Matching a required density of states near the Fermi level within a set of crystals of the CsCl type

For 11 crystals of the CsCl type, the density of states near the Fermi level is calculated with r2SCAN+SOC in the unnamed code, candidate by candidate, until one reaches 1.3 states/eV per atom within 0.1 states/eV per atom. Earlier calculations give the mean nearest-neighbour distance of each candidate, listed below.

```
candidate  mean nearest-neighbour distance (Å)
AlCu                                     2.560
AlCo                                     2.445
ZnCu                                     2.529
LaZn                                     3.252
NbMo                                     2.788
ThLa                                     3.548
LaIn                                     3.427
VRu                                      2.586
TiRu                                     2.656
AlNi                                     2.480
LaCd                                     3.405
```

The choice of candidate follows a trend from earlier results for crystals of the CsCl type: where the mean nearest-neighbour distance is larger, the density of states near the Fermi level is mostly higher as well.

The search starts with AlNi, which gives 0.4 states/eV per atom.

The result lies below the target. Next is NbMo, whose mean nearest-neighbour distance of 2.788 Å is larger, and the calculation gives 0.5 states/eV per atom.

Since the value is below the target, a crystal with a larger mean nearest-neighbour distance is chosen next. This is LaCd, at 3.405 Å, and it gives 1.3 states/eV per atom.

This crystal meets the target of 1.3 states/eV per atom, found after three runs.